This entry searches 8 crystals that contain tungsten for a Fermi velocity of 2.4 ×10⁵ m/s within 0.2 ×10⁵ m/s. Each candidate is calculated in turn with PBE in SIESTA. All crystal structures are those relaxed with PBEsol before the present runs. Known values of mean atomic mass for all candidates:

| candidate | structure | mean atomic mass (u) |
|---|---|---|
| WC | Cmcm | 97.93 |
| AlWN2 | P3m1 | 59.71 |
| Nb3W | P4/mmm | 115.64 |
| WMo2 | Fmmm | 125.25 |
| WMoSi | P3m1 | 102.62 |
| Ti3W | P4/mmm | 81.86 |
| TiWN2 | P3m1 | 64.93 |
| VWN2 | Pmm2 | 65.70 |

Among crystals that contain tungsten, a higher mean atomic mass has mostly gone with a higher Fermi velocity in earlier results. The choice of the next candidate relies on this, within crystals that contain tungsten only.

The first candidate is WMo2, with a Fermi velocity of 7.4 ×10⁵ m/s. The result exceeds the target. Next is TiWN2, whose mean atomic mass is lower at 64.93 u, and it gives 2.6 ×10⁵ m/s. The value lies within the tolerance, so this crystal is the answer to the search.